Matching a required band gap within crystals that contain scandium

Which of 12 crystals that contain scandium has a band gap of 0.41 eV, within 0.10 eV? The band gap is calculated with PBE in CP2K 2026.2, one candidate at a time.

For all candidates the mean atomic mass is known and listed below.

| candidate | mean atomic mass (u) |
|---|---|
| Sc3InN4 (Pmmm) | 38.2 |
| ScInCdC2 (P-4m2) | 59.2 |
| Sc4AlN5 (R-3m) | 27.7 |
| Rb2ScTa2O8 (P4/mmm) | 54.3 |
| Sc4GaN5 (I4/mmm) | 32.0 |
| YSc2GaN4 (I4/mmm) | 38.1 |
| NaLiSc4Au2O8 (P-1) | 45.7 |
| ScH2F (P4/mmm) | 16.5 |
| ScHfN2 (P4/nmm) | 62.9 |
| Sc4HgPb (P-6m2) | 97.9 |
| ScNbN2O (Cmmm) | 36.4 |
| YScSi2O7 (C2) | 27.5 |

The choice is guided by earlier results for crystals that contain scandium: a higher mean atomic mass usually comes with a smaller band gap. Starting with ScH2F gives a band gap of 2.21 eV. The value lies above the target, so NaLiSc4Au2O8 is chosen for its higher mean atomic mass, 45.7 u. It yields 2.48 eV. Contrary to the rule of thumb, the result for NaLiSc4Au2O8 moved away from the target, which shows that mean atomic mass is not all that counts. Since the result exceeds the target, ScHfN2 follows, with a higher mean atomic mass of 62.9 u, and yields 0.00 eV. The last two results, joined by a straight line, suggest a mean atomic mass of about 60.1 u. The nearest candidate still available is ScInCdC2 at 59.2 u. It gives 0.38 eV. That is close enough to the target, and this crystal is the one looked for.